This experiment determines, with PBEsol in Quantum ESPRESSO, the pressure at which MgTiO3 (R-3) has a lattice parameter a within 0.0030 Å of 4.9876 Å. Only the settings 0, 3, 6 and 9 GPa are available for the calculations.

Starting at 0 GPa, the calculation yields 5.0523 Å. At this stage the result is too high, and pressure usually shortens the lattice parameters. Setting 6 GPa is therefore run next. It gives 5.0073 Å. Estimate (straight line through the last two runs): about 8.6 GPa. Next run at 9 GPa, nearest available. Result: 4.9874 Å. With this result inside the tolerance, the search is concluded.